At which biaxial strain in the (0001) plane does Bi2Te3 (R-3m) attain a band gap of 0.22 eV, within 0.01 eV? The question was addressed by a series of PBE calculations in FLEUR. The geometries were taken from an earlier relaxation with PBE+D3(BJ). Only the settings -1.6, -0.8, 0, +0.8 and +1.6 % can be used for the runs.

At 0 %, the first calculation yielded 0.26 eV. Being above the target, this value calls for a second run to show which way to go. At +0.8 %, 0.21 eV was obtained. This is within the tolerance of the target, and the search was ended after two runs. Interpolation between the runs indicates that exactly 0.22 eV would be reached at about +0.640 %.